# The minimum direct gap across crystals that contain gallium and the search for a target value

We search 11 crystals that contain gallium for one with a minimum direct gap of 0.9 eV to within 0.1 eV. Candidates are calculated one after another using RPBE in Elk 10.4.9. Relaxation of the crystal structures had been carried out earlier, with PBEsol. The following table gives the mean atomic mass, which is known for all candidates.

| candidate | structure | mean atomic mass (u) |
|---|---|---|
| GaN | zinc blende | 41.9 |
| GaP | zinc blende | 50.3 |
| AlGaCu2O4 | P-3m1 | 36.0 |
| Al2GaAsP2 | I-4m2 | 43.4 |
| Al2GaSb2As | I-4m2 | 73.7 |
| AlGa2N3 | P3m1 | 34.7 |
| AlGaAg2O4 | P-3m1 | 47.1 |
| AlGa2As3 | P3m1 | 65.2 |
| AgGaS2 | I-42d | 60.4 |
| YSc2GaN4 | P2/m | 38.1 |
| Ga3InP4 | P-43m | 56.0 |

Earlier results for crystals that contain gallium show that those with a higher mean atomic mass mostly have a smaller minimum direct gap. This tendency guides the choice among the candidates. We start with Ga3InP4, which gives 1.4 eV. Since the result is too high, the next candidate should have a higher mean atomic mass. We choose AlGa2As3, with 65.2 u, and obtain 0.9 eV. No further crystals need to be examined, since this one meets the target within the tolerance.